The aim is to find the share of Zr replaced by V at which ZrC (rock salt) has a lattice parameter a of 3.0514 Å, to within 0.0200 Å. The runs use PBEsol in VASP. Only a fixed set of settings can be run here: 0, 33.3, 66.7 and 100 %.

Run one is at 100 % and yields 2.9121 Å.

Too low on the first run, at the edge of the range. Only one direction is left to search. With 66.7 %, the result is 3.0402 Å.

That matches 3.0514 Å within the tolerance, so no more runs are needed.